**Search over strain along the line at right angles to a shortest lattice vector under uniaxial stress for a set minimum direct gap in Al4TeSe2S (single layer)**

For Al4TeSe2S (single layer), at which strain along the line at right angles to a shortest lattice vector under uniaxial stress does the minimum direct gap come to 1.500 eV within 0.008 eV? This is settled by PBEsol calculations in GPAW 26.7.0. For reference, the available settings are 0, +1, +2 and +4 %, and no others.

We begin at 0 %, which gives 1.417 eV.

Value too low on the first run, at the limit of the range. With only one side left to try, +2 % is the obvious next step. It returns 1.498 eV.

That is near enough to 1.500 eV. Search finished after two runs.